Searching crystals that contain hafnium for a given formation energy

Which crystal, of 10 crystals that contain hafnium, reaches a formation energy of -0.7837 eV/atom, within 0.1000 eV/atom? Candidates are calculated singly with r2SCAN in VASP.

Each candidate's mean nearest-neighbour distance is already known from earlier calculations, as listed below.

| candidate | mean nearest-neighbour distance (Å) |
|---|---|
| HfSnS3O (Cm) | 2.236 |
| HfSnSe4 (Cmmm) | 2.641 |
| ZrHf2NbO8 (Cmmm) | 2.058 |
| HfSiGeSnO8 (Cmmm) | 1.863 |
| Sr3Zr2HfO9 (P4/mmm) | 2.234 |
| HfAlCoCu (Pmm2) | 2.463 |
| MgHf2Nb (Pmm2) | 3.013 |
| Hf4CN3 (C2/c) | 2.253 |
| Hf3Si2 (P4/mbm) | 2.619 |
| Sr3HfTa2O9 (Cmmm) | 2.189 |

The choice is guided by earlier results for crystals that contain hafnium: where the mean nearest-neighbour distance is larger, the formation energy is mostly higher as well.

Starting with Sr3Zr2HfO9 gives -3.6365 eV/atom.

Too low. Next comes MgHf2Nb, with a larger mean nearest-neighbour distance of 3.013 Å. Result: 0.1808 eV/atom.

The last result is too high. A smaller mean nearest-neighbour distance points to HfSnSe4 (2.641 Å), which gives -0.8139 eV/atom.

A match. Search finished after three runs.